The question is simple: for which biaxial strain in the (010) plane does the band gap of YInN2 (P2_1/m) come to 1.54 eV, within a margin of 0.03 eV? Calculations with HSE06@PBE in GPAW supply the answer. The crystal structures had already been relaxed with r2SCAN before these calculations were made. The choice is limited, as the calculations can be carried out only at -1.5, 0, +1.5 and +3 %.

A first calculation at 0 % comes out at 1.46 eV. The value falls short of the target. With only one point, the direction is not yet clear, so we try +1.5 % next, which yields 1.31 eV. Drawing a straight line through the two most recent results puts the target near -0.8 %. We run at -1.5 %, the closest setting on offer, and get 1.61 eV. The target of 1.54 eV falls in the gap between two neighbouring settings, -1.5 % and 0 %, and neither result is within the tolerance. The search therefore stops with -1.5 % as the closest, at 1.61 eV. Drawing a straight line between the two results suggests the target would be met at about -0.8 %.